This page records a search for the strain along [11-20] under uniaxial stress that gives AlGa2In2As5 (R3m) a volume per atom of 26.19 Å³, within 0.01 Å³. All runs were made with PET-OMat-S in UPET. Only the settings -0.5, 0, +0.5 and +1 % can be used for the runs.

First, 0 % is tried. This gives 26.06 Å³.
It is known that stretching a crystal usually gives it more volume. With the current value too low, the search was therefore moved to +1 %, which gave 26.19 Å³.
With this, the target of 26.19 Å³ is met within the tolerance, and the search is ended.